### HfO2 (P2_1/c): finding the right strain along [100] under uniaxial stress for a target uniaxial stress

Looking for the strain along [100] under uniaxial stress that puts the uniaxial stress of HfO2 (P2_1/c) at -3.060 GPa to within 0.700 GPa, using PBE calculations in VASP 6.6.1. The available settings are limited to -3, -1.5, +1.5 and +3 %, and the answer must be sought among these.

Run 1 at -3 % gives -6.791 GPa. -1.5 % is the next setting to try, since the current value is too low and more stretching needs more tensile stress. It comes out at -3.547 GPa. Close enough to -3.060 GPa, so we're done.